Dependence of the effective hole mass of CdTe (zinc blende) on share of Te replaced by S

The question addressed here is at which share of Te replaced by S the effective hole mass of CdTe (zinc blende) comes to 0.211 mₑ within 0.008 mₑ. Calculations with RPBE+D3 in GPAW provide the answer. Runs can be carried out at 0, 25, 50, 75 and 100 %, and at no other setting.

The search begins at 0 %, where the result is 0.170 mₑ.

The value from the first run, made at the end of the available range, is too low. The search accordingly moves to the settings that remain on one side, beginning with 50 %, which gives 0.206 mₑ. This is within the tolerance, and the search ends after two runs.